We want the strain along [100] under uniaxial stress at which Mn3IrN (P-4m2) has a density of 10.793 g/cm³, to within 0.007 g/cm³. The runs below use PBE in VASP. Keep in mind that the calculations are available at -2.4, -1.6, -0.8 and 0 % and at no other settings.

Starting at 0 %, we obtain 10.694 g/cm³.

At this point the result is too low. It is known that stretching a crystal usually lowers its density. Following that, the next run uses -1.6 %, and the value there is 10.794 g/cm³.

This falls inside the tolerance, so no further runs are needed. In total the search took two runs.